**Tuning the maximum zone-centre phonon frequency without LO shift of SrAlGeH (P3m1) by biaxial strain in the (10-10) plane**

Using SevenNet 0.13.0 with SevenNet-0, we search for the biaxial strain in the (10-10) plane giving SrAlGeH (P3m1) a maximum zone-centre phonon frequency without LO shift of 1003.90 cm⁻¹, within 0.90 cm⁻¹. We can run at -1, 0, +1 and +2 % only.

The first run, at +2 %, gives 986.51 cm⁻¹. Because the first run already sat at one end of the range and came out too low, the search can only move to one side. With +1 %, the result is 993.43 cm⁻¹. Not far enough yet. The next run, at −1 %, yields 1003.61 cm⁻¹. The target of 1003.90 cm⁻¹ is thus met within the tolerance after three runs.